## Crystals that contain aluminium selected by their formation energy

Using SevenNet-0 in SevenNet, we calculate the formation energy of 13 crystals that contain aluminium one at a time until one reaches -0.51 eV/atom, within 0.10 eV/atom. Each candidate's volume per atom is known from earlier calculations. These values are shown below.

| candidate | structure | volume per atom (Å³) |
|---|---|---|
| Al4Co3Ni | Im-3m | 11.7 |
| Al4NiIr2Ru | R-3m | 13.5 |
| AlSn | R-3m | 22.4 |
| KAlTe2 | P3m1 | 39.7 |
| Y3AlO6 | Cmc2_1 | 13.4 |
| YAlO3 | R-3c | 10.4 |
| Al3Si5N9O | Pbcm | 10.5 |
| Al2CoRh | P4/mmm | 12.7 |
| AlGa4P5 | Imm2 | 20.9 |
| Al2In2As3P | R3m | 25.7 |
| Al9Ir2 | P2_1/c | 16.4 |
| LaAlO3 | R-3 | 12.7 |
| Al6CuPt2 | I4/mmm | 17.0 |

For crystals that contain aluminium, earlier results indicate that the formation energy is mostly higher where the volume per atom is larger. This relation helps in choosing which candidate to try.

The first candidate is YAlO3, and its formation energy comes out as -3.32 eV/atom. This is too low, so a crystal with a larger volume per atom is chosen next: Al2In2As3P, with a volume per atom of 25.7 Å³. It gives -0.37 eV/atom. A straight line through the last two results puts the target at a volume per atom of about 25.0 Å³. Among the remaining candidates, AlSn comes nearest, at 22.4 Å³, and it gives 0.14 eV/atom. The result for AlSn moved away from the target, against the rule of thumb, so the volume per atom is evidently not all that matters. The search continues. Since the value is too high, we move to a crystal with a smaller volume per atom, namely Al6CuPt2 at 17.0 Å³. Its result is -0.70 eV/atom. Being below the target, this result leads us to AlGa4P5, which has a larger volume per atom of 20.9 Å³. The calculation returns -0.47 eV/atom. This crystal is therefore the one being looked for, and the search stops.